A prescribed static permittivity for Cs2AgSbCl6 (Fm-3m) and the biaxial strain in the (110) plane required to reach it

The biaxial strain in the (110) plane at which the static permittivity of Cs2AgSbCl6 (Fm-3m) attains 12.51, to within 0.10, is to be determined. For this purpose, calculations are carried out with PBEsol using VASP. The settings open to calculation are restricted to -1, 0, +1 and +2 %.

A first calculation is made at 0 %, giving 12.75. The result lies above the target, and one run does not indicate the direction of change. A second run is therefore made at −1 %, giving 12.46.

Since this falls within the tolerance, the search is complete, two runs having been made. By interpolation between the calculated points, exactly 12.51 would be obtained at about −0.83 %.